**Search for the pressure that sets the elastic constant C13 of Bi (R-3m)**

The aim is to find the pressure at which Bi (R-3m) has an elastic constant C13 of 32.51 GPa, within 1.00 GPa. The elastic constant C13 is calculated with PBEsol in VASP. Calculations are available only at 0, 1, 2 and 4 GPa.

A first calculation at 0 GPa gives 27.31 GPa. The first run sat at the limit of the available settings and fell short of the target. The next run, with 1 GPa, gives 33.17 GPa. This meets the target of 32.51 GPa within the tolerance, and no further runs are needed.